Exercise: at which share of Y replaced by Lu does the volume per atom of Y2O3 (P-3m1) reach 13.54 Å³, within 0.04 Å³? Calculations with r2SCAN in the unnamed plane-wave code answer this. We may compute the crystal at 0, 25, 50, 75 and 100 % and at no other setting.

A first run at 50 % yields 13.11 Å³. This is too low, and one run cannot show which way to go, so a second run is made at 100 %. It gives 12.68 Å³.

The last step went the wrong way, so the next run is at 25 %, on the other side. It gives 13.32 Å³. The last step went the right way but not far enough, so the next run is at 0 %, further on. It gives 13.53 Å³. This lies within the tolerance, so the search ends after four runs.